**Matching a target band gap within crystals of two elements**

I want to find which of 9 crystals of two elements has a band gap of 0.94 eV, within 0.10 eV. I calculate the band gap one candidate at a time with HSEsol in VASP. Before these calculations I relaxed the structures with r2SCAN+D3(BJ). The mean atomic mass is already known for every candidate and is listed below.

| candidate | mean atomic mass (u) |
|---|---|
| MoS2 (P2_1/m) | 53.4 |
| MoTe2 (P2_1/m) | 117.0 |
| MoSe2 (P6_3/mmc) | 84.6 |
| TaSe2 (R-3m) | 113.0 |
| ZrSe2 (P2_1/c) | 83.1 |
| V2O5 (Pmmn) | 26.0 |
| ZrSe2 (P4_2/nmc) | 83.1 |
| GaS (C2/m) | 50.9 |
| VTe2 (CdI2 type) | 102.0 |

For crystals of two elements, earlier results suggest that the band gap is mostly smaller when the mean atomic mass is higher. I pick the next candidate with this in mind. The first candidate is GaS, and its band gap comes out as 2.62 eV. To bring the value down I go to a higher mean atomic mass: VTe2 at 102.0 u gives 0.00 eV. That is too low, so I take a crystal with a lower mean atomic mass: ZrSe2 (P2_1/c), with 83.1 u. It gives 0.95 eV. This crystal meets the target within the tolerance, and I stopped after three runs.